I looked among 13 point defects in crystals that contain magnesium for a substitution energy of 1.685 eV, within 0.100 eV. The substitution energy was calculated for one candidate after another, with PBEsol in the unnamed plane-wave code.

Values of the distance to the site's neighbours from earlier calculations are available for all candidates. They are listed here.

| candidate | crystal structure | defect | mean distance to neighbours (Å) |
|---|---|---|---|
| Mg2VO4 | spinel | Cr-doped, cell of 28 atoms | 1.810 |
| MgAu2Sn2Pb | R3m | Bi-doped, cell of 24 atoms | 3.229 |
| MgCoGeO4 | Imma | Ga-doped, cell of 28 atoms | 2.003 |
| Mg2Si2AsP3 | C2 | Sb-doped, cell of 64 atoms | 2.640 |
| Mg2AlAgTe4 | I-42m | Zn-doped, cell of 40 atoms | 2.625 |
| Mg2SeS | R3m | Br-doped, cell of 32 atoms | 2.749 |
| Mg2InAgTe4 | I-42m | Sc-doped, cell of 40 atoms | 2.772 |
| MgSnO3 | R-3 | In-doped, cell of 40 atoms | 2.168 |
| MgSe | wurtzite | Ca-doped, cell of 36 atoms | 2.776 |
| Mg2ZnO3 | P-3m1 | Sb-doped, cell of 36 atoms | 2.288 |
| MgIn4HgS8 | F-43m | Zn-doped, cell of 56 atoms | 2.368 |
| Li4MgHg2Ge | R3m | Ag-doped, cell of 32 atoms | 2.753 |
| Mg2Zn4Te3S3 | Cm | Ga-doped, cell of 36 atoms | 2.524 |

For point defects in crystals that contain magnesium, earlier results indicate that a larger distance to the site's neighbours mostly goes with a smaller value of substitution energy, and I chose the candidates with this in mind. My first calculation was for Zn-doped MgIn4HgS8. The result is −1.026 eV. Since the result is too low, the next candidate has a smaller distance to the site's neighbours. I chose Cr-doped Mg2VO4 (1.810 Å), which gives 1.672 eV. So this is the crystal that the search was meant to find, reached after two runs.